The aim is to find the biaxial strain in the (001) plane at which the density of Li2ZnSnSe4 (I-4) reaches 4.151 g/cm³, within 0.005 g/cm³. Calculations with optB88-vdW in SIESTA are used. Runs can be made at -1, 0, +1 and +2 % and at no other settings.

The run at 0 % comes first and gives 4.207 g/cm³.

The value so far is too high. Since stretching a crystal usually lowers its density, the next setting is +2 %, which gives 4.148 g/cm³.

This satisfies the target within tolerance, and the search ends.